**Finding a formation energy match among crystals that contain molybdenum**

Target: formation energy of −0.122 eV/atom, tolerance 0.030 eV/atom, among 11 crystals that contain molybdenum. Formation energy is computed per candidate, using PET-OMat-S in UPET.

Mean nearest-neighbour distance of the candidates, from earlier calculations:

```
candidate          mean nearest-neighbour distance (Å)
Hf2Mo2CN3 (P-6m2)                               2.2365
LiMo6S8 (R-3)                                   2.4250
Ti2MoN3 (Immm)                                  2.1087
WMo (CsCl type)                                 2.7481
ZrMoTe8 (P422)                                  2.8801
MoSiGe (P2_1/m)                                 2.5557
NbMoN2 (P-3m1)                                  2.1995
Al9CdFeMo (P-6m2)                               2.6088
TiCo2Mo (Cmmm)                                  2.6103
NbW2Mo2 (Fmm2)                                  2.7385
Cu5RhMo2 (Amm2)                                 2.5697
```

Earlier results for crystals that contain molybdenum show that a larger mean nearest-neighbour distance mostly comes with a higher formation energy. This guides the choice of candidate.

1. Run 1, LiMo6S8: −0.788 eV/atom.
2. The result is below target, so WMo, with a larger mean nearest-neighbour distance of 2.7481 Å, is next. It gives −0.014 eV/atom.
3. From a linear estimate, the target lies at a mean nearest-neighbour distance of about 2.7030 Å. NbW2Mo2 has 2.7385 Å and yields −0.036 eV/atom.
4. Result too high. Next candidate TiCo2Mo, mean nearest-neighbour distance 2.6103 Å, smaller than before. Result −0.115 eV/atom.

That matches the target of −0.122 eV/atom, so this crystal is the answer. Search closed after four runs.